# Finding a crystal of chosen electron affinity among films with (110) faces

One candidate at a time, the electron affinity of 10 films with (110) faces is calculated with PBE+D3(BJ) in GPAW 26.7.0 until one comes to 3.59 eV within 0.10 eV. Before the calculations, the structures were relaxed using PBEsol.

The band gap of each candidate, from earlier calculations, is listed below.

| candidate | crystal structure | film | band gap (eV) |
|---|---|---|---|
| CsCl(110) | CsCl type | 5.7 Å | 4.41 |
| GeO2(110) | rutile | 12.5 Å | 1.38 |
| GaCuSe2(110) | I-42d | 7.9 Å | 1.16 |
| AlCuTe2(110) | I-42d | 8.5 Å | 0.86 |
| Mg2Si(110) | antifluorite | 8.9 Å | 0.51 |
| GaP(110) | zinc blende | 7.7 Å | 1.27 |
| Zn3TeSe2(110) | – | 12 Å, Te at the surface | 1.44 |
| CsKS(110) | half-Heusler | 13.7 Å | 1.74 |
| ZnS(110) | zinc blende | 9.5 Å | 2.51 |
| InP(110) | zinc blende | 12.5 Å | 1.13 |

For films with (110) faces, earlier data link a larger band gap to a smaller electron affinity in most cases, and this steers the selection.

1. The search starts with GeO2(110), which gives 6.40 eV.
2. Above target. Next is CsCl(110), whose band gap is larger, at 4.41 eV. It returns 1.04 eV.
3. By a linear estimate, the target corresponds to a band gap of about 2.97 eV. Of the remaining candidates, ZnS(110) is closest at 2.51 eV. Its result is 3.54 eV.

The result is close enough to the target, and the search among crystals stops here.